**Finding the biaxial strain in the (0001) plane at which SrMn2As2 (P-3m1) reaches a target net spin moment per atom**

Here the biaxial strain in the (0001) plane is varied until the net spin moment per atom of SrMn2As2 (P-3m1) comes to 0.920 μB, allowing 0.007 μB either way. Each run is a PBEsol calculation in VASP. Only the following settings can be run: -2, -1, 0, +1 and +2 %.

Starting at 0 %, the calculation gives 0.961 μB. This is too high. One run does not show which direction to move in, so the second run is at +2 %, giving 1.049 μB.

Drawing a straight line through the last two points puts the target near −0.9 %. I used −1 %, the closest available setting, and got 0.921 μB. That is within tolerance of the target, so the search stops here.